The question here is which of 8 crystals of three elements has a band gap of 2.348 eV to within 0.090 eV. We calculate the band gap candidate by candidate with PBE+D3(BJ), using VASP. Structural relaxation was carried out separately, with PBEsol, ahead of these calculations.

Below, the candidates are listed together with their known mean atomic mass.

```
candidate   structure  mean atomic mass (u)
AgBiO2           C2/m                  87.2
Sr2Al5Ga3          P2                  51.9
Na2PbO2    P2_12_12_1                  57.0
Au5BrCl4       I4/mmm                 120.7
BeGeAs2           R3m                  57.9
Na2GeO2    P2_12_12_1                  30.1
LiAg3S2          Ibam                  65.8
Na2SnO2    P2_12_12_1                  39.3
```

Among crystals of three elements, a higher mean atomic mass has mostly gone together with a smaller band gap in earlier results. This trend guides which candidate we try next.

Calculating Na2GeO2 first, we find a band gap of 2.709 eV. The value lies above the target, so we move to Na2SnO2, whose higher mean atomic mass of 39.3 u should help. It gives 2.367 eV. This meets the target of 2.348 eV within the tolerance, so the search ends with this crystal.